# AlGa6As5P2 (R3m): finding the strain along [0001] under uniaxial stress that gives a chosen uniaxial stress

This section determines the strain along [0001] under uniaxial stress at which AlGa6As5P2 (R3m) attains a uniaxial stress of -1.57 GPa, with a tolerance of 0.30 GPa. All runs use PBEsol in VASP 6.6.1. Only the settings -2, -1, +1 and +2 % can be computed.

The search starts at +1 %, where the value is 1.36 GPa.

At this stage the value is too high. Because more stretching needs more tensile stress, the search moves to -2 %. The result is -2.78 GPa.

A linear estimate from the last two runs puts the target near -1.1 %. We run at -1 %, the closest available setting, and obtain -1.39 GPa.

This value is close enough to the target of -1.57 GPa. No further run is needed.